Which of the crystals that contain nitrogen reaches a given band gap

Among 10 crystals that contain nitrogen, the search looks for one with a band gap of 4.126 eV (within 0.200 eV). Each candidate is calculated separately with r2SCAN in Quantum ESPRESSO. All crystal structures in this set come from an earlier relaxation with PBEsol.

The table below lists the mean atomic mass of each candidate, which was known before the search began.

| candidate | mean atomic mass (u) |
|---|---|
| WN (zinc blende) | 98.92 |
| CsN3 (P4/mmm) | 43.73 |
| AlMoN2 (P3m1) | 37.74 |
| Ba2ZnN2 (I4/mmm) | 73.61 |
| TaVCN (P3m1) | 64.48 |
| SrTiN2 (P4/nmm) | 40.88 |
| ScN (rock salt) | 29.48 |
| MgBe2N2 (P-3m1) | 14.07 |
| NaSi2N3 (Cmc2_1) | 20.20 |
| Si3N4 (Fd-3m) | 20.04 |

Among crystals that contain nitrogen, earlier results suggest that the band gap mostly falls as the mean atomic mass rises. The search uses this to choose the next candidate.

First, AlMoN2 is calculated. Its band gap is 0.000 eV.

The last result is too low, so a crystal with a lower mean atomic mass is next: MgBe2N2, whose mean atomic mass is 14.07 u. It gives 4.715 eV.

By a linear estimate from the last two results, the target corresponds to a mean atomic mass near 17.03 u. The closest remaining candidate is Si3N4 (20.04 u), which yields 3.964 eV.

It matches the target of 4.126 eV, so the search ends here.